The target is a density of 16.970 g/cm³, with a tolerance of 0.400 g/cm³, and the candidates are 9 crystals of two elements. Their density is calculated individually with PET-OMAD-S in UPET. For all candidates the mean atomic mass is available in advance. It is listed below.

```
candidate  structure  mean atomic mass (u)
LaCu5         P6/mmm                    76
ScSn3       P6_3/mmc                   100
Ge3N4          I-43d                    39
NaW7           P-4m2                   164
Al5Cu           Pmmm                    33
Ga3Au          Fm-3m                   102
CuO         P4_2/mnm                    40
NbW3          P4/mmm                   161
WAs2            C2/m                   111
```

Within crystals of two elements, those with a higher mean atomic mass have in earlier results mostly shown a higher density. The next candidate is chosen with this in mind.

The first candidate is LaCu5, whose density comes out as 8.276 g/cm³.

Too low a result calls for a higher mean atomic mass. The candidate NaW7, at 164 u, gives 17.002 g/cm³.

At 17.002 g/cm³, the value for NaW7 lies within the tolerance, which concludes the search after two runs.